We run VASP with PBE on Na2Si2O5 (Ccc2) and change the biaxial strain in the (001) plane until the mean nearest-neighbour distance lands on 1.7845 Å, within 0.0008 Å. We can only run calculations at -0.5, 0, +0.5 and +1 %, so those are the settings we have to work with.

We begin with 0 %, which gives 1.7795 Å. Right now we are too low. Here the physics helps: stretching a crystal usually moves its atoms apart. That points us to +0.5 %, which gives 1.7847 Å. We now hit 1.7845 Å within the tolerance, which finishes the search after two runs.